The task is to find the strain along [0001] under uniaxial stress at which YScAlN3 (P3m1) has a uniaxial stress of 3.41 GPa, within 0.80 GPa. For this, calculations are made with PBEsol in VASP. It should be kept in mind that runs are possible at -2, -1, +1 and +2 % and at no other settings.

A value of -3.89 GPa is found in the first run, which is made at -1 %. A value that is too low has been obtained. As more stretching needs more tensile stress, the next run is made at +2 %. This run yields 7.86 GPa. The next setting is found with a straight line through the last two runs, which meets the target at about +0.9 %. At +1 %, the nearest setting available, a value of 3.92 GPa is obtained. The required accuracy has been reached, and the search is finished with three runs.